The question is at which share of Zn replaced by Cu the density of ZnS (zinc blende) reaches 4.43 g/cm³, within 0.03 g/cm³. Calculations with PET-OMAD-S in UPET 0.3.1 answer it. Runs are available only at 0, 25, 50, 75 and 100 %.

Starting at 75 %, the calculation gives 4.58 g/cm³. The value exceeds the target. With only one run the direction is unclear. At 100 %, the second run gives 4.71 g/cm³. From a straight line through the last two runs, the target lies at about 46 %. At 50 %, the nearest setting, the result is 4.45 g/cm³. The search finished after three runs. The last result is within the tolerance.

The following table gives every run from the text above. The rows follow the order of the runs.

```
share replaced (%)  density (g/cm³)
75                             4.58
100                            4.71
50                             4.45
```